I search for the biaxial strain in the (0001) plane that gives GaSe (P6_3/mmc) a band gap of 1.242 eV (tolerance 0.030 eV), calculating with HSEsol in VASP 6.6.1. Before these calculations I had relaxed all crystal structures with PBE+D3(BJ). I can only run the calculations at -0.8, 0, +0.8 and +1.6 %.

The first setting I try is 0 %. Result: 1.638 eV.

That is too high, and one run does not tell me which way to move, so I try +1.6 % next. It gives 1.242 eV. The result matches the target of 1.242 eV closely enough, so I end the search.